For Ga2O3 (R-3c), the biaxial strain in the (0001) plane is varied until the maximum zone-centre phonon frequency without LO shift is 657.0 cm⁻¹ within 2.0 cm⁻¹. Each run is a PET-OMat-S calculation in UPET 0.3.1. Possible settings: -2, -1, 0, +1 and +2 % only.

Run one is at 0 % and gives 643.5 cm⁻¹. The value is below the target. A single run says nothing about direction, so +1 % is tried as well and gives 630.3 cm⁻¹.

Drawing a straight line through the last two results puts the target near −1.0 %. Next run at −1 %, the nearest available, gives 655.8 cm⁻¹. Target reached within the tolerance after three runs, so no further runs are needed.

All runs above, in order of execution:

| strain (%) | max. phonon at Γ, no LO shift (cm⁻¹) |
|---|---|
| 0 | 643.5 |
| 1 | 630.3 |
| −1 | 655.8 |